Using VASP 6.6.1 at the r2SCAN level, we search for the share of O replaced by N at which the density of states near the Fermi level of CuO (P4_2/mmc) equals 0.57 states/eV per atom within 0.01 states/eV per atom. Calculations could be carried out only at 0, 6.25, 12.5 and 25 %.

An initial calculation at 25 % yields 0.44 states/eV per atom.
A result that is too low at the outermost setting leaves only one direction open. The subsequent run therefore used 12.5 %, for which the value was 0.50 states/eV per atom.
The result approached the target without attaining it, and the next setting, 0 %, lies further on. It returns 0.57 states/eV per atom.
The result agrees with the target of 0.57 states/eV per atom within the tolerance, which concludes the search.